Here is how I found the pressure at which YInN2 (R-3m) has a mean nearest-neighbour distance of 2.366 Å, to within 0.001 Å. All runs were done with PET-MAD-S 1.6+D3(BJ) in UPET. The settings open to us are 0, 1.5, 3 and 4.5 GPa, and no other values can be run.

My starting point was 3 GPa, and the result there was 2.353 Å. Since the value was too low and pressure usually brings the atoms closer together, the sensible next step was 1.5 GPa. It gave 2.360 Å. From a linear estimate based on the last two runs, the target should lie near 0.2 GPa, so I went to the nearest available setting, 0 GPa, and got 2.366 Å. Since this lies within the tolerance, the search was complete after three runs.